# The substitution energy of point defects in crystals that contain magnesium: a screening

Among 16 point defects in crystals that contain magnesium, we look for one that reaches a substitution energy of 2.6 eV, within 0.3 eV, calculating each candidate with SevenNet-0+D3(BJ) in SevenNet.

Earlier calculations provide the following values of the distance to the site's neighbours for the candidates.

```
candidate   crystal structure                      defect  mean distance to neighbours (Å)
Mg5ZnO6                  Cmmm  Na-doped, cell of 48 atoms                            2.234
K2BaMgP2O8              P-3m1  Bi-doped, cell of 42 atoms                            1.995
MgZn3O4                  P3m1   F-doped, cell of 32 atoms                            2.173
MgIn4HgS8               F-43m  Zn-doped, cell of 56 atoms                            2.353
MgZnCl4                 P-4m2  Al-doped, cell of 24 atoms                            2.169
MgZnO2                     Cm   N-doped, cell of 32 atoms                            1.997
MgCd5TeSe5                 Cm  Zn-doped, cell of 36 atoms                            2.488
Mg7ZnS8                  Cmmm  Bi-doped, cell of 48 atoms                            2.739
Mg2SiSnN4                 I-4  Cu-doped, cell of 32 atoms                            2.099
MgO                 rock salt  Au-doped, cell of 32 atoms                            2.283
MgSiO3                   C2/m   N-doped, cell of 30 atoms                            1.692
Mg6ZnCdO8              P4/mmm   N-doped, cell of 32 atoms                            2.141
CaMgSi2O6                C2/c  Cu-doped, cell of 40 atoms                            2.099
MgAl2C2                 P-3m1  Pb-doped, cell of 30 atoms                            2.284
MgZnSi2O6                  R3  Ag-doped, cell of 40 atoms                            2.125
Mg2Si2AsP3                 C2  Te-doped, cell of 32 atoms                            2.694
```

Earlier results for point defects in crystals that contain magnesium guide the search. In these crystals, the substitution energy is mostly lower when the distance to the site's neighbours is larger. Starting with N-doped MgSiO3, we find a substitution energy of 5.5 eV. Since the value is too high, we choose N-doped MgZnO2, with a larger distance to the site's neighbours of 1.997 Å. The calculation gives 5.0 eV. The result lies above the target. We therefore turn to Na-doped Mg5ZnO6, whose distance to the site's neighbours of 2.234 Å is larger, and obtain 2.7 eV. This value meets the target of 2.6 eV, so the search has found its crystal.